Goal: find which of 10 crystals of space group Cmmm that contain chlorine comes to a maximum zone-centre phonon frequency without LO shift of 408 cm⁻¹, within 4 cm⁻¹. I ran PET-OMAD-S in UPET 0.3.1, one candidate after another.

From earlier calculations I have the mean nearest-neighbour distance for every candidate:

\begin{tabular}{lr}
\hline
candidate & mean nearest-neighbour distance (Å) \\
\hline
Cs2Ge2BrCl5 & 2.8298 \\
K6BrCl5 & 3.2443 \\
Cs2Ba2BrCl5 & 3.0883 \\
TlBiCl4 & 2.7580 \\
CsAsCl4 & 2.6166 \\
Li4BrCl3 & 2.5562 \\
Rb6BrCl5 & 3.3757 \\
Cs2Sn2BrCl5 & 2.9632 \\
K6ICl5 & 3.1209 \\
Cs2Ca2BrCl5 & 2.9051 \\
\hline
\end{tabular}

In earlier results for crystals of space group Cmmm that contain chlorine, the maximum zone-centre phonon frequency without LO shift is mostly lower when the mean nearest-neighbour distance is larger. This trend guides the choice. I began with K6ICl5 and got 184 cm⁻¹. Too low. I moved to CsAsCl4, whose mean nearest-neighbour distance is smaller at 2.6166 Å, and got 273 cm⁻¹. That is too low, so next is a crystal with a smaller mean nearest-neighbour distance: Li4BrCl3, with 2.5562 Å. It gives 410 cm⁻¹. This crystal fits the target within the tolerance, and I stopped the search after three runs.